Finding the pressure that gives SrTiO3 (cubic perovskite) a target maximum zone-centre phonon frequency without LO shift

At which pressure does the maximum zone-centre phonon frequency without LO shift of SrTiO3 (cubic perovskite) come to 505.3 cm⁻¹, within 2.0 cm⁻¹? Calculations with CHGNet 0.3.0 in the chgnet package answer the question. For this question, the data set offers runs at 0, 1.5, 3 and 4.5 GPa and nowhere else.

Starting at 0 GPa, the calculation gives 480.8 cm⁻¹. A value that is too low at the outermost setting leaves only one direction open. The search therefore tries 3 GPa next and obtains 521.6 cm⁻¹. A linear estimate from the last two runs puts the target near 1.8 GPa. We run at 1.5 GPa, the closest setting available, and obtain 506.4 cm⁻¹. That matches the target of 505.3 cm⁻¹ within the tolerance, and the search ends after three runs.

All runs mentioned above appear in the table below, from first to last.

```
pressure (GPa)  max. phonon at Γ, no LO shift (cm⁻¹)
0                                              480.8
3                                              521.6
1.5                                            506.4
```